Dependence of the lattice parameter a of AlGa2InP4 (P-42m) on share of P replaced by N

For AlGa2InP4 (P-42m), the share of P replaced by N that gives a lattice parameter a of 5.091 Å within 0.040 Å is determined with r2SCAN, using VASP. No settings other than 0, 25, 50 and 75 % can be used for runs.

The first run, at 0 %, gives 5.561 Å. 25 % was chosen next and gave 5.317 Å. It was selected because the first run, made at an extreme setting, gave a value that was too high, which leaves only the settings on one side. A straight line through the last two runs reaches the target at about 48 %. The nearest available setting, 50 %, gives 5.075 Å. This is within the tolerance, and the search ends after three runs.